We want the biaxial strain in the (001) plane at which Sc2GeTe2Se2 (I-4m2) has a volume per atom of 27.347 Å³, with a tolerance of 0.050 Å³. Each run is a MACE-MPA-0 calculation in MACE. For this question, the set of allowed settings is fixed: -0.75, 0, +0.75 and +1.5 %.

We start at -0.75 %. The result is 26.382 Å³. At this point the result is too low. It is known that stretching a crystal usually gives it more volume. Applying this, the next setting is +0.75 %, and the run gives 27.027 Å³. A linear estimate from the last two runs puts the target near +1.49 %. We use the closest available setting, +1.5 %. It gives 27.354 Å³. The result meets the target of 27.347 Å³ within the tolerance. The search stops here.